The surface energy of films with (111) faces and the choice of a candidate

This search covers 10 films with (111) faces. The target is a surface energy of 0.474 J/m², within 0.100 J/m², calculated with SevenNet-0 in SevenNet for one candidate at a time.

Values of mean nearest-neighbour distance from prior calculations are available for all candidates:

| candidate | crystal structure | film | mean nearest-neighbour distance (Å) |
|---|---|---|---|
| Li2Te(111) | antifluorite | 11.3 Å | 2.79 |
| In2Pt(111) | antifluorite | 7.5 Å | 2.79 |
| FePd3(111) | Cu3Au type | 8.8 Å | 2.54 |
| PdSe2(111) | Pa-3 | 7.3 Å | 2.46 |
| LaIn3(111) | Cu3Au type | 11.1 Å | 3.29 |
| W(111) | bcc | 3.6 Å | 2.36 |
| Ru(111) | fcc | 6.5 Å | 2.58 |
| SrCa3(111) | Cu3Au type | 9.7 Å | 3.93 |
| HfRh3(111) | Cu3Au type | 6.8 Å | 2.75 |
| BaF2(111) | fluorite | 7.2 Å | 2.66 |

Among films with (111) faces, a larger mean nearest-neighbour distance has in earlier results mostly gone with a lower surface energy. The search makes use of this.

The search begins with FePd3(111). Its surface energy is calculated as 1.153 J/m².

The result exceeds the target, so the search turns to a larger mean nearest-neighbour distance. With HfRh3(111), whose mean nearest-neighbour distance is 2.75 Å, the value is 1.885 J/m².

The result for HfRh3(111) does not follow the rule of thumb and lies further from the target. Factors other than the mean nearest-neighbour distance must matter, so the search is continued. As the value is above the target, LaIn3(111) is tried next, having a larger mean nearest-neighbour distance (3.29 Å). It yields 0.537 J/m².

This crystal is the one sought, and the search ends here.